This experiment searches 10 crystals of space group P3m1 for a mean nearest-neighbour distance of 1.853 Å, allowing 0.020 Å either way. Each candidate is calculated separately with r2SCAN, using VASP.

The mean atomic mass of each candidate is already known and is listed below.

```
candidate,mean atomic mass (u)
Si4GeSnC4,35.2
NbVN2,43.0
HfTi4VN6,42.1
ZnCuS2,48.3
Pd3Pt2Si3Ge2,93.9
Al7InN8,26.0
B2PN,16.7
Ga3AsPN,54.8
CdZnS2,60.5
InSn,116.8
```

Earlier results for crystals of space group P3m1 show that those with a higher mean atomic mass mostly have a larger mean nearest-neighbour distance. This guides the choice of the next candidate. Candidate 1 is Pd3Pt2Si3Ge2, giving 2.460 Å. The value is too high. We move to a lower mean atomic mass and take Ga3AsPN (54.8 u), which gives 2.186 Å. Because the last result exceeds the target, Si4GeSnC4 is taken next for its lower mean atomic mass of 35.2 u. Its result is 1.938 Å. The straight line through the two latest results reaches the target at a mean atomic mass near 28.5 u, so Al7InN8, at 26.0 u the nearest remaining choice, is calculated next. It gives 1.900 Å. The result lies above the target, which points to a lower mean atomic mass. The next candidate is B2PN, with 16.7 u, and it gives 1.697 Å. The search ends here without a match. From the results so far and the rule that guided the search, the wanted crystal should have a mean atomic mass between 16.7 u and 26.0 u, but none of the untried candidates falls in that range. The closest result was that of Al7InN8, with 1.900 Å.